This search asks at which shear strain between [001] and [010] SiGe (Ama2) reaches a minimum direct gap of 0.661 eV, within 0.008 eV. GPAW 26.7.0 with rSCAN supplies the values. Only the settings 0, +1.5, +3 and +4.5 % are available for a run, and the search stays within them.

Starting at 0 %, we find 0.677 eV. The search starts at the end of the available range, but the value there is too high. As a result, every remaining candidate lies on one side, and +1.5 % comes next. It yields 0.635 eV. The search ends without a setting that fits. The results for the neighbours 0 % and +1.5 % enclose the target of 0.661 eV, but each misses it by more than the tolerance. The best available choice is 0 %, which gives 0.677 eV, while a straight line between the two points reaches 0.661 eV at about +0.6 %.